The question was which of 9 films with (11-20) faces had an ionisation energy of 5.959 eV, within 0.080 eV. The ionisation energy was calculated for one candidate at a time with HSEsol in VASP. All crystals were taken in structures that had already been relaxed with PBE.

Earlier calculations had given the band gap for each candidate, listed in the table below.

| candidate | crystal structure | film | band gap (eV) |
|---|---|---|---|
| BN(11-20) | wurtzite | 5.1 Å | 5.31 |
| Hg2SeS(11-20) | P3m1 | 8.7 Å | 1.57 |
| InCuO2(11-20) | P6_3/mmc | 8.4 Å | 1.43 |
| Al2SbAs(11-20) | P3m1 | 6.3 Å | 1.18 |
| InSb(11-20) | wurtzite | 9.4 Å | 1.45 |
| CsNaF2(11-20) | R-3m | 7.6 Å | 6.26 |
| NaYbS2(11-20) | R-3m | 7.8 Å | 3.54 |
| Si3SnC4(11-20) | R3m | 6.4 Å | 1.25 |
| CaGa2P2(11-20) | P6_3/mmc | 7.7 Å | 0.57 |

Earlier results for films with (11-20) faces showed that those with a larger band gap mostly had a higher ionisation energy, and this guided the choice of candidates.

The first candidate was InSb(11-20), whose ionisation energy came out as 5.216 eV. The result was too low, so a crystal with a larger band gap was taken next: NaYbS2(11-20), whose band gap is 3.54 eV. It gave 5.819 eV. The value lay below the target, so BN(11-20), with a larger band gap (5.31 eV), followed. It gave 7.502 eV. The search stopped at this point. Its guiding rule, applied to the results obtained so far, pointed to a band gap between 3.54 eV and 5.31 eV. No untried candidate had a band gap in that interval. The nearest value found was 5.819 eV, for NaYbS2(11-20).